Among 13 crystals that contain bismuth, the aim is one with a density of 6.53 g/cm³, give or take 0.20 g/cm³. The density is calculated with PBEsol in VASP 6.6.1 for one candidate after another. The table below lists the mean atomic mass of each candidate, known beforehand.

| candidate | structure | mean atomic mass (u) |
|---|---|---|
| BiS | rock salt | 120.52 |
| BiP | zinc blende | 119.98 |
| WBi | rock salt | 196.41 |
| Mg3BiSb | Cm | 80.73 |
| SrY2Bi2 | C2/m | 136.68 |
| CuSiBi | P6_3/mmc | 100.20 |
| Bi2Te3 | P-3m1 | 160.15 |
| Bi2Te3 | R-3m | 160.15 |
| BiS | zinc blende | 120.52 |
| BiTe | R-3m | 168.29 |
| Tl2BiN3 | Cmmm | 109.96 |
| BiS2 | P2_1/c | 91.03 |
| BiS2 | rutile | 91.03 |

For crystals that contain bismuth, earlier calculations suggest that the density is mostly higher when the mean atomic mass is higher. The choice of candidates follows that trend. The first candidate is WBi, and its density comes out as 14.53 g/cm³. Too high, then. Next is BiS2 (P2_1/c), whose mean atomic mass of 91.03 u is lower, and it yields 6.47 g/cm³. This is the crystal the search was looking for, found after two runs.